### Search among antimony-doped crystals that contain phosphorus for a given change in volume per atom

Among 14 antimony-doped crystals that contain phosphorus, the search is for one with a change in volume per atom of 3.378 % within 0.100 %, using PET-OMAD-S calculations in UPET, one candidate at a time.

Each candidate's distance to the site's neighbours, known from earlier calculations, appears in the following table.

| candidate | crystal structure | defect | mean distance to neighbours (Å) |
|---|---|---|---|
| Na2Ge3P3 | C2/m | Sb-doped, cell of 48 atoms | 2.646 |
| TaNbMo4P6 | Cm | Sb-doped, cell of 24 atoms | 2.642 |
| TaNbAsP | Imm2 | Sb-doped, cell of 36 atoms | 2.687 |
| NiMoP | P-62m | Sb-doped, cell of 27 atoms | 2.389 |
| Al2Ga2AsPN2 | P2 | Sb-doped, cell of 32 atoms | 2.524 |
| In5As4P | R3m | Sb-doped, cell of 30 atoms | 2.768 |
| Sr2ZnBiP | P2_1/m | Sb-doped, cell of 30 atoms | 2.649 |
| Ir2P | antifluorite | Sb-doped, cell of 24 atoms | 2.551 |
| In2AsP | P-4m2 | Sb-doped, cell of 32 atoms | 2.758 |
| Nb4As3P | Cm | Sb-doped, cell of 48 atoms | 2.687 |
| AlGa4As4P | R3m | Sb-doped, cell of 30 atoms | 2.582 |
| Ga2AsP | R3m | Sb-doped, cell of 28 atoms | 2.568 |
| Al5GaAs3P2N | Cm | Sb-doped, cell of 36 atoms | 2.553 |
| Mg2Si2AsP3 | C2 | Sb-doped, cell of 64 atoms | 2.633 |

Earlier results for antimony-doped crystals that contain phosphorus show that those with a larger distance to the site's neighbours mostly have a smaller change in volume per atom, and this guides the choice.

The first candidate is Sb-doped Ga2AsP, with a change in volume per atom of 1.669 %. Since the result is below the target, the next candidate has a smaller distance to the site's neighbours. The choice is Sb-doped NiMoP (2.389 Å), which gives 3.352 %. With this result, the crystal sought has been found.